I looked for a crystal among 15 crystals that contain zinc with a band gap of 2.837 eV within 0.100 eV, calculating one candidate at a time with PBEsol in SIESTA. Structure relaxation was done earlier, with r2SCAN. Each candidate's mean atomic mass is known beforehand and listed here.

```
candidate	structure	mean atomic mass (u)
Zn2Ge2SbAsP2	P1	66.83
LaZnAuBi2	P3m1	163.84
Zn8Te7Se	Pmm2	93.45
ZnWPb2O6	Fm-3m	75.96
Zn2Pb2SbAsP2	P1	100.47
ScZn2Ge2	I4/mmm	64.20
MgZn4O5	I-4m2	36.58
V3Zn	Cu3Au type	54.55
Rb2ZnNiCl6	P-3m1	50.77
ZnPd6BBi	P-6	102.63
ZnCu	CsCl type	64.46
Zn2Sn2SbAsP2	P1	78.35
Zr10ZnCdPb6	P-31m	129.62
Zn2CdSe3	P6_3mc	80.01
Mg4ZnO5	I4/mmm	24.26
```

In earlier results for crystals that contain zinc, the band gap was mostly smaller where the mean atomic mass was higher. I took this as the guide for the search.

Zn2Ge2SbAsP2 comes first. The calculation gives 0.500 eV. Too low. I moved to a lower mean atomic mass with Mg4ZnO5 (24.26 u), which gives 2.847 eV. That meets the target of 2.837 eV, and the search stops after two runs.